### Matching a target minimum direct gap within crystals of space group P3m1 that contain selenium

We search 13 crystals of space group P3m1 that contain selenium for a minimum direct gap of 0.524 eV within 0.100 eV, computing one candidate at a time with HSE03 in VASP 6.6.1. A separate PBEsol relaxation fixed the crystal structures before this step. The table below lists the mean atomic mass of every candidate, which is already known.

```
candidate,mean atomic mass (u)
MgSnPbSe3,98
Zn3BeSeS3,48
MgZnSe2,62
ZnBeSe2,58
Cd4Se3S,90
Mg2HgSeS2,65
CdPbTeSe,132
Mg2SeS,40
Zn2Be2SeS3,40
Zn4Se3S,66
Mg8Se3S5,37
Cd8Se3S5,81
CdSnPbSe3,113
```

Among crystals of space group P3m1 that contain selenium, those with a higher mean atomic mass mostly have a smaller minimum direct gap in earlier results, and this guides our choice.

You start with Mg2HgSeS2, which gives 1.421 eV. To bring the value down, you take Cd4Se3S, with a higher mean atomic mass (90 u), and obtain 1.481 eV. Contrary to the rule, Cd4Se3S moves away from the target. So the mean atomic mass is only part of the picture, and the search goes on. Since the value exceeds the target, CdSnPbSe3 comes next, with a higher mean atomic mass of 113 u. It gives 0.506 eV. The value is close enough to 0.524 eV, so this crystal is the answer.